## Screening films that contain oxygen by ionisation energy

The question now is which of 13 films that contain oxygen has an ionisation energy of 8.721 eV, to within 0.100 eV. I calculate the ionisation energy with r2SCAN+D4 in the unnamed code, one candidate at a time. From earlier calculations I already know the mean nearest-neighbour distance of each candidate:

<table>
<tr><th>candidate</th><th>crystal structure</th><th>film</th><th>mean nearest-neighbour distance (Å)</th></tr>
<tr><td>ZnCdO2(110)</td><td>P4/mmm</td><td>4.5 Å</td><td>2.132</td></tr>
<tr><td>ThSiO4(110)</td><td>I4_1/amd</td><td>10.1 Å</td><td>1.752</td></tr>
<tr><td>In2O3(0001)</td><td>R-3c</td><td>4.8 Å</td><td>2.024</td></tr>
<tr><td>LaCuO2(10-10)</td><td>R-3m</td><td>6.7 Å</td><td>1.880</td></tr>
<tr><td>SrZnO2(010)</td><td>Pnma</td><td>8.3 Å</td><td>2.022</td></tr>
<tr><td>KAg2AsO4(100)</td><td>I-42m</td><td>8.8 Å</td><td>1.961</td></tr>
<tr><td>GaCuO2(11-20)</td><td>R-3m</td><td>7.4 Å</td><td>1.855</td></tr>
<tr><td>Li3Al2GaO6(010)</td><td>C2/m</td><td>12.8 Å</td><td>1.904</td></tr>
<tr><td>Ba2Sr2P2O(100)</td><td>I4/mmm</td><td>12.1 Å</td><td>2.760</td></tr>
<tr><td>MgZnO2(110)</td><td>P4/mmm</td><td>17.0 Å</td><td>2.108</td></tr>
<tr><td>Th2CeO6(001)</td><td>Immm</td><td>17.5 Å</td><td>2.336</td></tr>
<tr><td>SiO2(101)</td><td>P4_12_12</td><td>4.1 Å</td><td>1.625</td></tr>
<tr><td>ZnHgO2(11-20)</td><td>P3m1</td><td>6.8 Å</td><td>1.926</td></tr>
</table>

I rely on a pattern seen earlier for films that contain oxygen: those with a larger mean nearest-neighbour distance mostly show a lower ionisation energy. For KAg2AsO4(100), the first candidate, I find 5.529 eV. The value falls short, so I look for a smaller mean nearest-neighbour distance and pick SiO2(101), at 1.625 Å. Its result is 8.714 eV. The result lies within the tolerance of the target, which makes this the crystal I wanted.